Selection from crystals that contain phosphorus by band gap

Among 12 crystals that contain phosphorus, the aim is a band gap of 1.58 eV (tolerance 0.10 eV). Candidates are calculated one by one using mTASK in VASP. The crystal structures were relaxed beforehand with HSE06. The table lists each candidate with its known mean atomic mass.

| candidate | mean atomic mass (u) |
|---|---|
| Cd2Si2AsP3 (C2) | 56.1 |
| MgSnAsP (I2_12_12_1) | 62.2 |
| Mg2Ge2SbAs2P (C2) | 62.1 |
| Mg2PN3 (Cmc2_1) | 20.3 |
| Cd2Sn2AsP3 (C2) | 78.8 |
| MgSnBiP (I2_12_12_1) | 95.7 |
| MgGeP2 (I-42d) | 39.7 |
| CdSiP2 (I-42d) | 50.6 |
| MgGeAsP (I2_12_12_1) | 50.7 |
| Cd2Ge2AsP3 (C2) | 67.2 |
| Zn3P2 (P4_2/nmc) | 51.6 |
| ZnAlPS (R3m) | 38.8 |

Prior data on crystals that contain phosphorus link a higher mean atomic mass with a smaller band gap in most cases. This relation directs the search.

1. The first candidate is ZnAlPS, with a band gap of 3.66 eV.
2. This is too high, so a crystal with a higher mean atomic mass follows: Cd2Ge2AsP3, with 67.2 u. It gives 1.62 eV.

The search concludes with this crystal, which matches the target.